The aim is to find, among 13 crystals of space group P3m1, one with a bulk modulus of 93.7 GPa (tolerance 9.0 GPa). Candidates are calculated one by one using PBEsol in the unnamed code. The candidates and their mean nearest-neighbour distances, as obtained in earlier calculations, are as follows:

| candidate | mean nearest-neighbour distance (Å) |
|---|---|
| Al3SbAsP | 2.4478 |
| InAu2Pd | 2.7683 |
| Ga5InSb6 | 2.6657 |
| ScAlN2 | 1.9512 |
| TaWSiC | 2.2972 |
| Mg2Cd4SeS5 | 2.4966 |
| Mg3Zn3Se2S4 | 2.3915 |
| Al2CuRh | 2.5018 |
| ZnCdHgTe3 | 2.7191 |
| AlB2Sb2As | 2.2315 |
| AlGa2In3N6 | 1.9919 |
| GeC | 1.9748 |
| TiWN | 2.0726 |

Earlier results for crystals of space group P3m1 show that those with a larger mean nearest-neighbour distance mostly have a lower bulk modulus, and this guided the choice of candidates.

1. The first candidate is ScAlN2, with a bulk modulus of 166.2 GPa.
2. With the result too high, the next choice is AlB2Sb2As, which has a larger mean nearest-neighbour distance (2.2315 Å). The calculation gives 89.2 GPa.

That matches 93.7 GPa closely enough, so the search stops after two runs.